**Tuning the minimum direct gap of CsCl (CsCl type) by pressure**

The aim is to find the pressure that brings the minimum direct gap of CsCl (CsCl type) to 4.977 eV, to within 0.020 eV. Each run is a calculation with PBEsol in Quantum ESPRESSO 7.5. Calculations are available only at 0, 1.5, 3, 4.5 and 6 GPa.

The search begins at 0 GPa, which gives 5.229 eV. The search began at the end of the range of settings, where the result came out too high. This leaves settings on one side only. With 1.5 GPa the calculation gives 5.122 eV.

The last two runs, joined by a straight line, point to about 3.5 GPa. The nearest setting on offer is 3 GPa. It gives 5.019 eV. The direction was right, but the step was too short. A run at 4.5 GPa, further along, gives 4.921 eV. The search ends without a match. Between 3 GPa and 4.5 GPa, two adjacent settings, the result crosses the target of 4.977 eV, although neither comes within the tolerance. Of the two, 3 GPa comes closest with 5.019 eV. Interpolating linearly gives a setting of about 3.6 GPa.